Sought: the pressure at which the lattice parameter c of ThBi2 (P4/nmm) reaches 9.16 Å, within 0.01 Å. This is answered by calculations with r2SCAN in the unnamed code. Only the settings 0, 1, 2 and 4 GPa can be used for runs.

The search begins at 0 GPa, which gives 9.37 Å. So far the result is too high. It is known that pressure usually shortens the lattice parameters. The next setting was therefore 2 GPa, which gave 9.26 Å. A straight line through the two latest results meets the target at about 3.8 GPa. The setting 4 GPa is taken as nearest and gives 9.15 Å. The target is reached within the tolerance, and the search is stopped.